Finding the pressure that gives ZrWO5 (I4mm) the wanted mean nearest-neighbour distance

I ran PET-OMAD-S in UPET to find the pressure at which ZrWO5 (I4mm) reaches a mean nearest-neighbour distance of 1.872 Å. The tolerance was 0.001 Å. The runs are limited to 0, 1.5, 3, 4.5 and 6 GPa.

The first run, at 1.5 GPa, gives 1.865 Å. The current value is too low. The relevant fact here is that pressure usually brings the atoms closer together. Following it, the next setting is 0 GPa. That run gives 1.871 Å. That is close enough to the target of 1.872 Å, and I stopped there.